### Solving for share of Te replaced by S: the density of MgTe (wurtzite)

For MgTe (wurtzite), we search for the share of Te replaced by S at which the density equals 3.16 g/cm³ within 0.08 g/cm³. All runs use PBEsol in VASP. The set of possible settings consists of 0, 25, 50, 75 and 100 % and nothing in between.

The search begins at 75 %, which gives 2.68 g/cm³. That is too low, and one run does not show which way to go, so we try 50 %. It gives 3.16 g/cm³. This meets the target: at 50 %, the value is 3.16 g/cm³, close enough to 3.16 g/cm³ after two runs.